Which of the 8 films that contain palladium reaches a maximum atomic spin moment of 0.820 μB, within 0.090 μB? The candidates are calculated in turn with LDA, using SIESTA. The geometries entering these calculations come from an earlier relaxation with PBE. Values of the density of states near the Fermi level from earlier calculations are available for all candidates and are listed below.

```
candidate     crystal structure                    film  DOS within 0.2 eV of the Fermi level (states/eV per atom)
Ni2Pd(101)               I4/mmm                  12.9 Å                                                      1.894
MnZnPd4(010)             P2_1/m                   4.1 Å                                                      0.429
Fe6CoPd(010)                  –  8 Å, Pd at the surface                                                      1.007
FePd(11-20)                R-3m                   8.1 Å                                                      0.912
NiPd5(10-10)              P-3m1                   9.6 Å                                                      2.026
CoPd(11-20)                R-3m                   5.4 Å                                                      1.373
Co2Pd(11-20)          CdI2 type                   6.6 Å                                                      1.144
Fe2CoPd(110)             P4/mmm                   5.8 Å                                                      0.766
```

Earlier results for films that contain palladium show that those with a higher density of states near the Fermi level mostly have a smaller maximum atomic spin moment. This guides the choice of the next candidate.

1. We begin with Co2Pd(11-20), which gives 1.918 μB.
2. The value is above the target, which points to a higher density of states near the Fermi level. Accordingly, CoPd(11-20) (density of states near the Fermi level 1.373 states/eV per atom) is calculated and gives 2.042 μB.
3. This departs from the rule of thumb: CoPd(11-20) lies further from the target. The density of states near the Fermi level is thus not the only factor, and the search proceeds. Since the value lies above the target, Ni2Pd(101) follows, with its higher density of states near the Fermi level of 1.894 states/eV per atom. It yields 0.833 μB.

This agrees with the target of 0.820 μB within the tolerance, which identifies the crystal sought after three runs.